At what pressure is the lattice parameter b of InAlN2 (Pmn2_1) equal to 5.84 Å, within 0.01 Å? PBE calculations in VASP give the answer. The search is limited to 0, 1.5, 3, 4.5 and 6 GPa, as runs at other settings are not possible.

The search starts at 0 GPa, with a result of 5.90 Å. The value so far is too high. Since pressure usually shortens the lattice parameters, the next setting is 3 GPa. It gives 5.87 Å. By a straight line through the last two points, the target lies at about 6.0 GPa. 6 GPa is the nearest setting and gives 5.84 Å. Close enough to the target. Search finished after three runs.

The runs, in the order in which they were carried out, are as follows.

```
pressure (GPa)  b (Å)
0                5.90
3                5.87
6                5.84
```